This section determines, by PET-OMat-S calculations in UPET, the biaxial strain in the (0001) plane that brings the volume per atom of Ga2PN (P3m1) to 15.389 Å³ with a tolerance of 0.050 Å³. Runs may be carried out at -4.5, -3, -1.5 and 0 %, and at no other settings.

The search begins at 0 %, where the value is 16.123 Å³. The value so far is too high. Since stretching a crystal usually gives it more volume, the next setting lies on the side this indicates, and -1.5 % gives 15.753 Å³. On a linear estimate from the two most recent runs, the target lies near -3.0 %. A run at -3 %, the nearest available setting, gives 15.404 Å³. This is within tolerance of the target, so the search ends here.